This brief records a search for the pressure that brings the band gap of Sc3GaO6 (R-3) to 4.174 eV, to within 0.006 eV, using PBEsol as implemented in SIESTA. Prior to these calculations, all structures were relaxed using PBE. Results can be obtained at 0, 3, 6 and 12 GPa. Intermediate or additional settings are not available.

The search begins at 0 GPa, which gives 4.128 eV.

An extreme setting was used for the first run, and the resulting value fell short of the target. The remaining settings all lie on one side of it. Of these, 6 GPa came next and gave 4.208 eV.

From the last two runs, a linear estimate puts the target at approximately 3.5 GPa. The nearest setting that can be used is 3 GPa, which gives 4.178 eV.

The target is thereby reached within the tolerance, which ends the search after a total of three runs.